Aim: find the strain along [001] under uniaxial stress at which Ta2O5 (Pmmn) has a volume per atom of 14.05 Å³, within 0.02 Å³. Method: PET-OMat-S, run in UPET. The available settings are -1.5, -0.75, 0, +0.75 and +1.5 %, and no others.

The first run, at 0 %, gives 14.14 Å³. So far the result is too high. It is known that stretching a crystal usually gives it more volume. The search therefore moves to -1.5 %, which gives 13.96 Å³. A straight line through the two latest points meets the target at roughly -0.75 %. Next is -0.75 %, the nearest available, giving 14.05 Å³. This is close enough, and the search ends.